Task: find the biaxial strain in the (001) plane at which the minimum direct gap of WSeS (Pm) reaches 1.43 eV, within 0.01 eV. Calculations use HSE06@PBE in GPAW 26.7.0. All structures were first relaxed with PBE+D3(BJ) and then used as input. The search is confined to -3.6, -2.4, -1.2 and 0 %, since runs are possible at these settings only.

The first run, at -2.4 %, gives 1.50 eV. Above target. A run at -3.6 % is added to determine the direction and returns 1.43 eV. The search ends here, since the result is close enough to the target. Total: two runs.